Calculations with r2SCAN+rVV10 in the unnamed code are used to find the pressure at which SrSnBr4 (P4/nmm) has a mean nearest-neighbour distance of 2.9054 Å, within 0.0020 Å. Only the settings 0, 1, 2, 3 and 4 GPa are available for runs.

The first run, at 0 GPa, gives 2.9399 Å. Because pressure usually brings the atoms closer together, and the value so far is too high, the search was moved to 2 GPa. A value of 2.9178 Å was found. A straight line through the last two runs reaches the target at about 3.1 GPa. The nearest available setting, 3 GPa, gives 2.9087 Å. The direction of the last step was correct, though not sufficient. At 4 GPa, further along, 2.9007 Å is obtained. Neither 3 GPa nor 4 GPa gives a result within the tolerance, although the target of 2.9054 Å lies between them and no setting exists between the two. The best of them is 3 GPa, at 2.9087 Å. A straight line between their results meets 2.9054 Å at about 3.4 GPa.